**Screening Fermi velocities of crystals that contain lead**

This entry looks for a Fermi velocity of 8.395 ×10⁵ m/s, to within 0.200 ×10⁵ m/s, among 8 crystals that contain lead, calculating one candidate at a time with PBEsol in Elk. Structures were relaxed beforehand with r2SCAN.

For guidance, the table gives the known mean atomic mass of every candidate.

| candidate | structure | mean atomic mass (u) |
|---|---|---|
| PdPb | NiAs type | 156.81 |
| SiPb | I-4m2 | 117.64 |
| Al2Pb | CdI2 type | 87.05 |
| PtPb | NiAs type | 201.14 |
| SiPb3 | P-4m2 | 162.42 |
| IrPb | NiAs type | 199.71 |
| RhPb | NiAs type | 155.06 |
| Ga2Pb | CdI2 type | 115.55 |

For crystals that contain lead, past results show a higher mean atomic mass usually together with a lower Fermi velocity. Candidates are picked accordingly. IrPb is calculated first and gives 6.033 ×10⁵ m/s. Below target, so the next pick is SiPb3, whose mean atomic mass, 162.42 u, is lower. Result: 6.045 ×10⁵ m/s. The result lies below the target, so the search moves to a lower mean atomic mass. SiPb, at 117.64 u, gives 11.636 ×10⁵ m/s. A linear estimate from the last two results places the target near a mean atomic mass of 143.60 u. The closest remaining candidate is RhPb (155.06 u), which gives 7.307 ×10⁵ m/s. Search closed without a result. The target was 8.395 ×10⁵ m/s, and from the completed runs and the search rule the mean atomic mass needed falls between 117.64 u and 155.06 u. For the candidates still untried, every mean atomic mass lies outside that range. RhPb's result of 7.307 ×10⁵ m/s came closest.